This search asks at which strain along [100] under uniaxial stress the transverse strain of CoSb2 (P2_1/c) reaches −0.45 %, within 0.06 %. PBEsol calculations in VASP 6.6.1 answer it. Runs exist only at the following settings: -2.4, -1.2, +1.2 and +2.4 %.

We start at −2.4 % and obtain 0.73 %.

So far the result is too high. Because a crystal that is stretched in one direction usually shrinks across it, the next run uses +1.2 % and obtains −0.34 %.

The value moves toward the target without reaching it. We continue to +2.4 % and obtain −0.64 %.

The search ends without a match. The target of −0.45 % lies between the results for the neighbouring settings +1.2 % and +2.4 %, yet both miss the tolerance. Of the two, +1.2 % comes closest with −0.34 %. Linear interpolation puts the target at roughly +1.6 %.

This table collects the runs described so far and keeps their order of execution.

| strain (%) | transverse strain (%) |
|---|---|
| −2.4 | 0.73 |
| 1.2 | −0.34 |
| 2.4 | −0.64 |